Here we go through 9 crystals that contain oxygen, calculating the density of one at a time with PET-OMAD-S in UPET 0.3.1, until one reaches 5.62 g/cm³ within 0.10 g/cm³. We already know the mean atomic mass of all candidates. It is listed here.

| candidate | structure | mean atomic mass (u) |
|---|---|---|
| Cd2Sb2O7 | Fd-3m | 53 |
| ScInO3 | C2/m | 42 |
| Ti4Fe2O | C2/m | 46 |
| BaTiO3 | P6_3/mmc | 47 |
| BaSrHf2O6 | Fm-3m | 68 |
| TiO2 | P4_2/nmc | 27 |
| ZnCuRh4O8 | F-43m | 48 |
| ZrGeO4 | Cmmm | 38 |
| V2O3 | R-3m | 30 |

The choice is guided by a trend seen in earlier results for crystals that contain oxygen: a higher mean atomic mass mostly means a higher density. First we calculate TiO2 and obtain 4.59 g/cm³. This is too low, so we go to a crystal with a higher mean atomic mass: ZrGeO4, whose mean atomic mass is 38 u. It gives 5.68 g/cm³. This crystal is the one we were looking for.